The task here is to find, among 11 crystals of space group R-3 that contain oxygen, a crystal whose band gap is 2.258 eV within 0.100 eV. Each candidate is calculated in turn with LDA in GPAW. The crystal structures used here had been relaxed beforehand with PBEsol.

As a guide, the following table lists the known mean atomic mass of each candidate.

| candidate | mean atomic mass (u) |
|---|---|
| KTaO3 | 54 |
| NaBiO3 | 56 |
| Sr2ScBiO6 | 53 |
| GaIn3O6 | 51 |
| NaTaO3 | 50 |
| YAlO3 | 33 |
| Ba2SrWO6 | 64 |
| Sr2TaBiO6 | 66 |
| ScGaO3 | 33 |
| Y2ScAlO6 | 35 |
| LiTaO3 | 47 |

To guide the choice, we rely on earlier results for crystals of space group R-3 that contain oxygen: in these, a higher mean atomic mass is mostly found together with a smaller band gap. Starting with LiTaO3, we obtain a band gap of 4.344 eV. Too high. Following the rule of thumb, we move to a higher mean atomic mass and calculate Ba2SrWO6 (64 u), which gives 2.942 eV. We are above the target, so a crystal with a higher mean atomic mass comes next. For Sr2TaBiO6, with 66 u, the value is 2.284 eV. This value lies within the tolerance of the target, so this crystal is the one we were looking for.